The strain along [001] under uniaxial stress is adjusted until the mean nearest-neighbour distance of TiMo (Cmmm) lies within 0.01 Å of 2.65 Å. Each run uses WC as implemented in ABINIT. The calculations are available only at the following settings: -1.5, 0, +1.5 and +3 %.

A first calculation is made at −1.5 %. It yields 2.63 Å. It is known that stretching a crystal usually moves its atoms apart. With the current value too low, this fixes the side on which the next setting lies. The run at 0 % gave 2.65 Å. This value is within the tolerance. The search ends after two runs.